### Strain along [010] under uniaxial stress as a control on the uniaxial stress of Si5Ge (C2/m)

For Si5Ge (C2/m), the question is which strain along [010] under uniaxial stress yields a uniaxial stress of 1.358 GPa within 0.300 GPa. Calculations with PBEsol, carried out in GPAW, provide the answer. No settings other than -2, -1, +1 and +2 % were considered in the runs.

We begin at +2 %, where the calculation yields 2.953 GPa.

The current value is too high, and the physics offers a clear guide here: more stretching needs more tensile stress. Following this, the search turns to +1 %, where the value is 1.516 GPa.

With the result now inside the tolerance, the search ends. It required two runs in all.